This search looks for a crystal with a minimum direct gap of 4.7 eV, within 0.1 eV, among 8 crystals of two elements. The minimum direct gap is calculated with PBE in Elk, one candidate at a time. The calculations start from structures that had already been relaxed with LDA. The search uses the known mean atomic mass of each candidate, given below.

```
candidate    structure  mean atomic mass (u)
AlN           wurtzite                    20
MgF2            rutile                    21
MgH2            rutile                     9
CaH2            rutile                    14
SrH2            rutile                    30
AlP        zinc blende                    29
GeO2          P4_2/mnm                    35
SiSn              R-3m                    73
```

Earlier results cover crystals of two elements. They show that a higher mean atomic mass mostly comes with a smaller minimum direct gap. The workflow uses this to pick candidates.

AlN is calculated first. It gives 4.4 eV.

The value falls short of the target. A crystal with a lower mean atomic mass is chosen next: CaH2, at 14 u. It gives 2.7 eV.

CaH2 breaks the expected tendency. Its result is further from the target than before. The mean atomic mass is therefore not the only factor. Since the value is too low, the next crystal needs a lower mean atomic mass. MgH2 has a mean atomic mass of 9 u. Its calculated value is 4.7 eV.

This crystal is the one that was looked for. The search ends here.